Matching a desired ionisation energy within single layers

An ionisation energy of 5.78 eV, within 0.09 eV, was sought among 9 single layers by calculating one candidate at a time with HSE06 in VASP 6.6.1. The geometries were taken from an earlier relaxation with rev-vdW-DF2.

For each candidate, the band gap is known from previous calculations and is shown in the table below.

\begin{tabular}{lr}
\hline
candidate & band gap (eV) \\
\hline
Ti2Tl2AsPSe10 & 1.75 \\
CrCl3 & 4.03 \\
Sb4Te3Se3 & 0.96 \\
GeTe & 0.53 \\
GePbPBr & 1.23 \\
WMoTe4 & 1.58 \\
VTe2 & 0.64 \\
As & 2.23 \\
CoIrCl6 & 2.59 \\
\hline
\end{tabular}

The selection was guided by earlier results for single layers, in which a larger band gap is mostly accompanied by a higher ionisation energy.

The calculation for GeTe, taken first, gave 4.97 eV. As the value fell short of the target, GePbPBr, whose band gap is larger at 1.23 eV, was calculated next and gave 5.52 eV. A straight line through the last two results indicates a band gap near 1.56 eV. Among those left, WMoTe4 (1.58 eV) is nearest and gave 5.09 eV. The result for WMoTe4 moved away from the target, contrary to the rule of thumb, so the band gap does not alone determine the outcome. The search was continued. As the value fell short of the target, As, whose band gap is larger at 2.23 eV, was calculated next and gave 5.72 eV. The search was accordingly concluded, this crystal being the one that was looked for.